This entry seeks a crystal with a longitudinal speed of sound of 4.52 km/s, within 0.08 km/s, among 11 crystals that contain bismuth. Each candidate is calculated in turn with LDA, using SIESTA 5.4.2.

Earlier calculations give the volume per atom of every candidate, as set out in the following table.

```
candidate             volume per atom (Å³)
InCdBiTe (R3m)                        34.8
SnBi (rock salt)                      30.2
Mg3Bi2 (P-3m1)                        27.3
NaBiO3 (R3c)                          13.2
YPdBi (half-Heusler)                  23.8
In2BiP (P-4m2)                        30.7
GaInBiAs (R3m)                        29.4
YNiBi (half-Heusler)                  21.2
BiO2 (C2/c)                           14.0
In3BiO6 (R3)                          13.4
LiBiO3 (R-3c)                         12.0
```

For crystals that contain bismuth, earlier calculations indicate that the longitudinal speed of sound is mostly lower where the volume per atom is larger. The selection of candidates follows this trend. Starting with YNiBi, one obtains 4.42 km/s. With the result below the target, BiO2 follows, having a volume per atom of 14.0 Å³, which is smaller. Its result is 4.54 km/s. With the target of 4.52 km/s met within the tolerance, the search ends here, after two runs, with this crystal.